### Which of the films with (110) faces has the wanted electron affinity?

Out of 11 films with (110) faces, we wanted the one whose electron affinity is 4.15 eV, give or take 0.10 eV. Each candidate was calculated in turn with PBE, using Quantum ESPRESSO. Earlier calculations give the mean nearest-neighbour distance for every candidate, listed here:

```
candidate      crystal structure    film  mean nearest-neighbour distance (Å)
NbCrO4(110)               I4_1md   4.7 Å                                1.868
Pb6SeS5(110)                P2/m   7.4 Å                                2.739
CsCl(110)              rock salt  17.5 Å                                3.459
BP(110)              zinc blende  11.3 Å                                1.938
Sn4PbTe5(110)             I4/mmm   9.7 Å                                3.132
SnS2(110)                  I-42d   6.5 Å                                2.340
MgO(110)               rock salt  22.5 Å                                2.096
ScN(110)               rock salt  16.0 Å                                2.165
TiSiO4(110)               I4_1md   8.8 Å                                1.764
CdS(110)             zinc blende   4.1 Å                                2.481
ZrHfO4(110)               I4_1/a   3.6 Å                                1.996
```

A helpful pattern from earlier work on films with (110) faces is that those with a larger mean nearest-neighbour distance mostly have a smaller electron affinity. We can use that to decide which candidate to try.

The first candidate is NbCrO4(110), and its electron affinity comes out at 5.03 eV.

That is too high, so the next candidate should have a larger mean nearest-neighbour distance: SnS2(110), with a mean nearest-neighbour distance of 2.340 Å. It gives 4.96 eV.

The value is too high. Going to a larger mean nearest-neighbour distance leads to Pb6SeS5(110) at 2.739 Å, which gives 4.11 eV.

That is close enough to 4.15 eV, so the search stops with this crystal.